Strain along [0001] under uniaxial stress as a control on the density of CuSe (P6_3/mmc)

At which strain along [0001] under uniaxial stress does the density of CuSe (P6_3/mmc) come to 5.98 g/cm³, within 0.01 g/cm³? Calculations with PBEsol in GPAW are used to answer this. The available settings were limited to 0, +0.8, +1.6 and +2.4 %.

At 0 %, the first run yields 6.05 g/cm³. With the value too high, the choice of the next setting follows from the fact that stretching a crystal usually lowers its density. It is +0.8 %, with a result of 6.02 g/cm³. From a linear estimate through the last two runs, the target lies near +1.87 %, so the next run is at +1.6 %, the closest setting available. It gives 5.98 g/cm³. This is within the tolerance, and the search ends after three runs.

All runs described above are listed below in the order in which they were made.

```json
[
  {"strain (%)": 0, "density (g/cm³)": 6.05},
  {"strain (%)": 0.8, "density (g/cm³)": 6.02},
  {"strain (%)": 1.6, "density (g/cm³)": 5.98}
]
```